## Locating a desired band gap among films that contain iodine

Among 13 films that contain iodine, we searched for one with a band gap of 1.9 eV, within 0.1 eV, calculating the band gap with PBE in Quantum ESPRESSO for one candidate at a time. For each candidate, the mean nearest-neighbour distance had been obtained in earlier calculations. These values are shown below.

| candidate | crystal structure | film | mean nearest-neighbour distance (Å) |
|---|---|---|---|
| CsInI2(10-10) | P-3m1 | 17.9 Å | 3.50 |
| LiI(110) | rock salt | 8.5 Å | 2.75 |
| MgHf2IN3(110) | P4/mmm | 4.5 Å | 2.22 |
| Cs6IClO2(11-20) | P-6m2 | 12.2 Å | 3.00 |
| PdPtSbI(11-20) | P3m1 | 8.5 Å | 2.70 |
| Ag2IBr(100) | P4/nmm | 4.3 Å | 2.72 |
| CsTlI2(10-10) | P-3m1 | 4.5 Å | 3.52 |
| CsI3(001) | Pnma | 15.7 Å | 3.19 |
| Y3C2I(11-20) | P-3m1 | 3.7 Å | 2.41 |
| K4I2O(100) | I4/mmm | 10.7 Å | 2.89 |
| CsTlICl(110) | P4mm | 10.5 Å | 3.21 |
| Ca2PI(11-20) | R-3m | 17.2 Å | 2.93 |
| LaI3(0001) | P6_3/m | 9.2 Å | 3.23 |

Among films that contain iodine, a larger mean nearest-neighbour distance had mostly gone with a larger band gap in earlier results, and this was used to select the next candidate.

The calculation for Ca2PI(11-20), the first candidate, yielded 1.5 eV. As the result was too low, Cs6IClO2(11-20) followed, with a larger mean nearest-neighbour distance of 3.00 Å. It gave 1.1 eV. Contrary to the guiding tendency, the result for Cs6IClO2(11-20) moved away from the target. Factors other than the mean nearest-neighbour distance evidently played a role, and the search continued. As the result was too low, LaI3(0001) followed, with a larger mean nearest-neighbour distance of 3.23 Å. It gave 2.1 eV. From a straight line through the two latest results, the target was expected near a mean nearest-neighbour distance of 3.18 Å. We therefore calculated CsI3(001), with 3.19 Å, and obtained 1.9 eV. This crystal was therefore identified as the one sought, and the search ended after four runs.